Our goal here: a density of 16.49 g/cm³ for W5Mo2 (C2/m), within 0.03 g/cm³, by choosing the right biaxial strain in the (010) plane. All runs are done with PBE in VASP. The available settings are -2.4, -1.6, -0.8 and 0 %. Nothing in between can be computed.

The first setting is 0 %, which gives 16.41 g/cm³. The result so far is too low. Since stretching a crystal usually lowers its density, the next run uses -0.8 %, which gives 16.55 g/cm³. Here the search runs out of settings. 16.49 g/cm³ lies between what -0.8 % and 0 % give, but both results are outside the tolerance. The nearer one comes from -0.8 %, with 16.55 g/cm³. A straight line between the two results suggests about -0.46 % as the setting that would reach the target.